Finding the biaxial strain in the (001) plane that gives ZrHfO4 (P-4m2) a chosen strain normal to the plane

Task: find the biaxial strain in the (001) plane that brings the strain normal to the plane of ZrHfO4 (P-4m2) to -0.6 %. The result may deviate by 0.1 %. We compute with r2SCAN in GPAW 26.7.0. Only the following settings can be computed: -1.6, -0.8, +0.8 and +1.6 %.

The first run is at -1.6 %. It gives 0.8 %. The value so far is too high. We know that a crystal that is stretched in a plane usually gets thinner across it. The next setting is therefore -0.8 %. It gives 0.4 %. This moved toward the target but did not reach it. The next setting is +1.6 %, beyond the last. It yields -0.6 %. This is close enough. The search is complete after three runs.

Each run described above appears once in the next table. The rows follow the order of the calculations.

| strain (%) | normal strain (%) |
|---|---|
| -1.6 | 0.8 |
| -0.8 | 0.4 |
| 1.6 | -0.6 |